This search looks among 12 crystals that contain hafnium for one whose band gap equals 5.02 eV, within 0.10 eV. Candidates are calculated one after the other with LDA in GPAW 26.7.0. The crystal structures used here were relaxed beforehand with PBE.

For all candidates, the mean atomic mass is available before the search begins. The values are as follows.

| candidate | structure | mean atomic mass (u) |
|---|---|---|
| HfIrRu2O8 | C2/m | 58 |
| Zr2HfAl | Heusler | 97 |
| Hf2Cd | I4/mmm | 156 |
| HfTeO5 | Pnma | 55 |
| HfSi3O8 | P-4 | 33 |
| HfSi3O8 | Immm | 33 |
| HfFe | WC type | 117 |
| HfSnO4 | Cmmm | 60 |
| Hf3TiO8 | Immm | 59 |
| Ba2SrHf3O9 | P-3m1 | 69 |
| ZrHfTiN3 | P3m1 | 60 |
| ZrHf2Pb3O9 | Pm | 81 |

In earlier results for crystals that contain hafnium, the band gap mostly falls as the mean atomic mass rises, so that a higher mean atomic mass goes with a smaller band gap. The candidates are chosen accordingly.

The search begins with Zr2HfAl, which gives 0.00 eV.

The result is below the target. The search therefore moves to a crystal with a lower mean atomic mass, HfSi3O8 (P-4) (33 u), which gives 4.96 eV.

This crystal is the one that was looked for, so the search ends here.